Which of 11 crystals of two elements has a mean nearest-neighbour distance of 2.81 Å, within 0.02 Å? The mean nearest-neighbour distance is calculated for one candidate at a time with vdW-DF-cx in SIESTA.

The candidates and their known mean atomic mass are as follows:

```
candidate,structure,mean atomic mass (u)
Hf3Zn,Pmm2,150
BiI2,I4/mmm,154
HfAl3,I4/mmm,65
ZnS,R3m,49
Zr3Au,Pm-3n,118
CdS,P6_3mc,72
GaGe,zinc blende,71
RuMo,P-3m1,99
Si3Sn,I-42d,51
GeSe,NiAs type,76
NiGe2,Cmce,68
```

Earlier results for crystals of two elements show that a higher mean atomic mass mostly goes with a larger mean nearest-neighbour distance. This guides the choice among the candidates. The search starts with ZnS. The result is 2.33 Å. The result lies below the target. Next is Zr3Au, with a higher mean atomic mass of 118 u. It gives 2.81 Å. This crystal is the one sought. No further candidates need checking.